# GaIn2As2N (Imm2): setting the volume per atom through the choice of biaxial strain in the (010) plane

The question is at which biaxial strain in the (010) plane the volume per atom of GaIn2As2N (Imm2) reaches 23.145 Å³, within 0.040 Å³. I approached it with PET-OMat-S calculations in UPET. It should be said that the calculations are restricted to 0, +0.8, +1.6 and +2.4 %.

At 0 %, the calculation gives 22.373 Å³. Because stretching a crystal usually gives it more volume, and the current value is too low, the appropriate next step is +1.6 %. The run there gives 22.867 Å³.

Drawing a straight line through the two most recent points puts the target near +2.50 %, so the next run is at +2.4 %, the closest setting available, and it yields 23.125 Å³. With the result inside the tolerance, the search stops at this point.